The question is which biaxial strain in the (001) plane brings the density of GaInAsN (Pm) to 5.84 g/cm³, within 0.01 g/cm³. Each run uses PBE in VASP 6.6.1. Runs can be made at -0.5, 0, +0.5 and +1 % and at no other settings.

The search starts at 0 % and gets 5.80 g/cm³.

Because stretching a crystal usually lowers its density, a value that is too low points to -0.5 %. That setting gives 5.84 g/cm³. This is within tolerance of the target, 5.84 g/cm³, and the search ends after two runs.